## RuO4 (C2/c): setting the volume per atom by biaxial strain in the (001) plane

For RuO4 (C2/c), runs with r2SCAN+rVV10 in VASP 6.6.1 search for the biaxial strain in the (001) plane that brings the volume per atom to 14.62 Å³, within 0.03 Å³. Sampling is restricted to -1, 0, +1 and +2 %, with nothing in between.

The search begins at 0 %, with a result of 14.18 Å³. The value so far is too low. Since stretching a crystal usually gives it more volume, the next run moves to +1 %, which gives 14.40 Å³.

From the last two results, a straight line suggests roughly +2.0 %. The nearest choice is +2 %, which gives 14.61 Å³. This falls within the tolerance, so the search for 14.62 Å³ ends with three runs.

All runs described above are listed below in the order in which they were made.

```
strain (%),volume per atom (Å³)
0,14.18
1,14.40
2,14.61
```